Task: find the biaxial strain in the (100) plane at which PdPtSi2 (Pmn2_1) has a volume per atom of 15.564 Å³, within 0.009 Å³. The runs use PBE in SIESTA 5.4.2. The available settings are 0, +0.8, +1.6 and +2.4 %, and no others.

First run: 0 %. Result: 15.369 Å³. At this point the value is too low. The next setting follows from a known fact: stretching a crystal usually gives it more volume. So we take +1.6 %. This gives 15.507 Å³. Draw a straight line through the last two results. It meets the target near +2.26 %. So the next run is at +2.4 %, which gives 15.559 Å³. This is within the tolerance of the target value. We stop here after three runs.